We seek the biaxial strain in the (001) plane that brings the density of BaPtSi3 (I4mm) to 7.641 g/cm³. The tolerance is 0.020 g/cm³. Calculations use PBEsol in the unnamed code. Calculations are available only at -4.5, -3, -1.5 and 0 %.

A first run at 0 % yields 7.219 g/cm³. Because stretching a crystal usually lowers its density, a result that is too low points to -3 %. That setting gives 7.501 g/cm³.

A straight line through the last two points meets the target near -4.5 %. We take -4.5 %, the nearest setting, which gives 7.639 g/cm³. The result lies within the tolerance. The search ends after three runs.